This search looks for a band gap of 3.91 eV, within 0.10 eV, among 17 crystals that contain gallium. Each candidate is calculated in turn with WC in FLEUR. The geometries come from an earlier relaxation with PBEsol. Each candidate is listed with its known mean atomic mass.

```
candidate    structure  mean atomic mass (u)
Ga3AlN4          Pm-3m                  36.5
NbGaS4            R-3m                  48.5
GaIn2N3          P-3m1                  56.9
GaInAs2          P-4m2                  83.6
MgZnGa4O8        F-43m                  35.5
AlGaSbAs    I2_12_12_1                  73.3
AlGa2P3           P3m1                  43.2
AlGa2InS6           R3                  47.4
AlGaO3            C2/m                  28.9
GaAlSb2          P-4m2                  85.1
Sc5GaN6           C2/m                  31.5
AlGaO3             R3c                  28.9
Sr2NbGaO6        Fm-3m                  43.4
YGaRu3Bi         P-6m2                 111.8
YGaFe3Bi         P-6m2                  89.2
Al2GaInN4        P-42m                  36.8
AlGa2Au3O6        C2/m                  71.1
```

Earlier results for crystals that contain gallium show that a higher mean atomic mass mostly goes with a smaller band gap. This trend guides the choice of candidates.

1. The search begins with NbGaS4. Its band gap is 0.00 eV.
2. This falls short of the target. The next candidate has a lower mean atomic mass. We choose AlGaO3 (R3c), with 28.9 u, which yields 3.87 eV.

This lies within the tolerance, so this crystal is the one looked for.